The goal is an in-plane stress of -6.03 GPa for TiVSi4 (F222), give or take 1.00 GPa. The question is what biaxial strain in the (001) plane gets there. We use r2SCAN calculations in GPAW to find out. Runs were possible at a fixed set of settings only. These were -3, -1.5, +1.5 and +3 %.

The search begins at -3 %, with a result of -12.97 GPa. The search tries +1.5 % next and gets 4.96 GPa. The reason for this choice is simple. The value was too low, and more stretching needs more tensile stress. A linear estimate puts the target at roughly -1.3 %. We try -1.5 %, the nearest setting, and get -5.95 GPa. That meets the target of -6.03 GPa, so the search is over.

The table below lists every run described above, in the order they were made.

| strain (%) | in-plane stress (GPa) |
|---|---|
| -3 | -12.97 |
| 1.5 | 4.96 |
| -1.5 | -5.95 |